Target for this search: an effective hole mass of 0.74 mₑ, within 0.04 mₑ, among 13 crystals of space group P4/mmm. Candidates are calculated in turn with PBEsol in FLEUR.

Listed here is minimum direct gap for the candidates, as found in earlier calculations.

| candidate | minimum direct gap (eV) |
|---|---|
| BaTiSO2 | 0.8 |
| RbKIBr | 4.0 |
| CaLi4Se2I2 | 2.3 |
| Ca2TiSnO6 | 2.5 |
| SrLi4Se2I2 | 2.0 |
| Cs2YAgCl6 | 2.4 |
| Sc2AlGaN4 | 0.7 |
| BaLi4Se2I2 | 1.4 |
| NaAgCl2 | 3.3 |
| Cs2BrCl | 4.7 |
| Cs2SnPbCl6 | 1.0 |
| Li4PbSe2I2 | 0.8 |
| YAlN2 | 0.5 |

Among crystals of space group P4/mmm, a larger minimum direct gap has mostly gone with a larger effective hole mass in earlier results, and the choice here follows this.

The first candidate is BaTiSO2, with an effective hole mass of 0.60 mₑ. Since the result is too low, BaLi4Se2I2 is chosen next for its larger minimum direct gap of 1.4 eV, and it gives 0.74 mₑ. That matches 0.74 mₑ closely enough, so the search stops after two runs.